We search 12 crystals that contain germanium for an elastic constant C44 of 96.4 GPa, within 5.0 GPa, running MACE-MPA-0 in MACE for one candidate at a time.

We start from the formation energy of each candidate, known from earlier calculations:

```
candidate	formation energy (eV/atom)
Ru8Si7Ge (R3)	-0.61
SiGe (P-6m2)	0.02
SiGeO4 (P-42_1m)	-2.27
Nb3Co3Si2Ge (P-6)	-0.57
TaNi6SiGe (P-6)	-0.28
HfRu2Ge (P4/mmm)	-0.56
V6RuGe (Pm-3)	-0.31
Mg4SiGeSn2O12 (R3)	-2.33
Ti2InGe (P6_3/mmc)	-0.20
YMn2Ge2C (P4/mmm)	-0.41
GeSn (zinc blende)	0.02
Ge11Sn (P3m1)	0.02
```

The choice is guided by earlier results for crystals that contain germanium, where a higher formation energy mostly went along with a lower elastic constant C44.

For YMn2Ge2C, the first crystal calculated, the elastic constant C44 is 65.0 GPa. Because the result is too low, Ru8Si7Ge is calculated next. Its formation energy of -0.61 eV/atom is lower, and it yields 99.8 GPa. The value is within the tolerance, so the search ends with this crystal after two runs.